The task is to find the pressure at which the band gap of Rb2S (antifluorite) reaches 3.02 eV, within 0.03 eV. This is answered by calculations with HSE06@PBE in GPAW 26.7.0. The structures entering these calculations were taken from an earlier relaxation with PBE. Runs are possible at 0, 1.5, 3 and 6 GPa, and at no intermediate or other setting.

A first run is made at 0 GPa. It gives 2.86 eV. The first run, at the extreme setting, gave a value that was too low, which leaves only one direction open. The run at 1.5 GPa comes next and yields 3.04 eV.

The result agrees with the target of 3.02 eV within the tolerance, so the search is complete after two runs. Interpolated between the runs, the value 3.02 eV itself lies at about 1.33 GPa.